At what biaxial strain in the (100) plane does the mean nearest-neighbour distance of Zr3S4 (Cmmm) come to 2.557 Å, give or take 0.004 Å? This search answers the question with PET-OMat-S calculations run in UPET. Runs are available at -3, -1.5, 0, +1.5 and +3 % and at no other settings.

Starting at 0 %, we get a result of 2.577 Å. The value obtained so far is too high. Since stretching a crystal usually moves its atoms apart, the next run uses -1.5 %, which gives 2.555 Å. The result is close enough to the target of 2.557 Å, and no further runs are needed.